### Target mean nearest-neighbour distance within crystals of three elements

Among 13 crystals of three elements, one with a mean nearest-neighbour distance of 2.9319 Å within 0.0400 Å is sought. PBE calculations in the unnamed plane-wave code, one candidate at a time. Already known mean atomic mass per candidate:

\begin{tabular}{lr}
\hline
candidate & mean atomic mass (u) \\
\hline
MgCd2O3 (P3m1) & 49.52 \\
Al2In3As5 (R3m) & 77.30 \\
Zn5CdO6 (Cm) & 44.61 \\
Ni3PdSi4 (P2\_1/m) & 49.35 \\
CdPbSe2 (R-3m) & 119.39 \\
Li4Mg3Bi (Im-3m) & 38.71 \\
HfTiO4 (P-3m1) & 48.39 \\
Mg4CuO5 (I4/m) & 24.08 \\
BeHgS2 (P4/mmm) & 68.43 \\
Co4PtGe (P-6m2) & 83.91 \\
SrSbO3 (cubic perovskite) & 51.48 \\
Cu2GeS3 (Cc) & 49.32 \\
AlNi2As (Pmn2\_1) & 54.82 \\
\hline
\end{tabular}

For crystals of three elements, earlier results link a higher mean atomic mass mostly to a larger mean nearest-neighbour distance. The choice of candidates follows this. The first candidate, Al2In3As5, gives 2.5533 Å. Below the target, so a higher mean atomic mass is tried next. CdPbSe2, at 119.39 u, gives 2.9599 Å. This crystal is the one looked for, and the search ends here.